Which of 13 films with (11-20) faces has an electron affinity of 3.7 eV, within 0.1 eV? The electron affinity is calculated with PBE in SIESTA, one candidate at a time. The crystal structures had been relaxed beforehand with a different method, LDA. Values of band gap from prior calculations are available for all candidates:

```
candidate          crystal structure             film  band gap (eV)
Ge2SnTe2Se(11-20)               P3m1            4.1 Å            0.7
AlInSbAs(11-20)                 P3m1            4.3 Å            1.6
LaYO3(11-20)                   P-3m1            5.6 Å            2.8
GeSn(11-20)                     R-3m  6.4 Å, H-capped            1.1
ZrHfNi2Sn2(11-20)                R3m            4.2 Å            0.3
ScZnAlO4(11-20)                  R3m            6.4 Å            3.4
MgCdTe2(11-20)                  P3m1            9.1 Å            2.4
Li3Sb(11-20)                P6_3/mmc            6.8 Å            0.8
AlIn4As2P3(11-20)                R3m            8.2 Å            1.3
ScAlO3(11-20)                    R3c            5.0 Å            4.1
Ga2GeTe(11-20)                   R3m            8.3 Å            0.6
Zr2HfS6(11-20)                 P-3m1            9.3 Å            0.5
Al3BAs4(11-20)                   R3m            9.6 Å            0.5
```

Previous calculations on films with (11-20) faces show a tendency for the electron affinity to be smaller when the band gap is larger, and this informs the selection. The calculation for Ga2GeTe(11-20), the first candidate, gives an electron affinity of 3.9 eV. The value lies above the target. The next candidate has a larger band gap: Li3Sb(11-20), at 0.8 eV, which gives 3.1 eV. As the value is below the target, Ge2SnTe2Se(11-20) is tried next, having a smaller band gap (0.7 eV). It yields 3.7 eV. This crystal is the one sought, and the search ends here.